Pressure as a handle on the minimum optical phonon frequency of CdAu3 (Cu3Au type)

Which pressure gives CdAu3 (Cu3Au type) a minimum optical phonon frequency of 70.83 cm⁻¹, within 1.00 cm⁻¹? Calculations with PBE in VASP will tell us. Here the choice is fixed in advance: a run is possible at 0, 3, 6 and 12 GPa and at no other setting.

We start at 0 GPa and get 64.18 cm⁻¹. Look at where we started: an end of the range, and the value was already too low. Only one direction is left, so we go to 6 GPa, which gives 76.25 cm⁻¹. Drawing a straight line through these two points, the target falls at roughly 3.3 GPa. We go to 3 GPa, the closest setting we can use, and get 70.62 cm⁻¹. Here the result is inside the tolerance, and the search is done after three runs.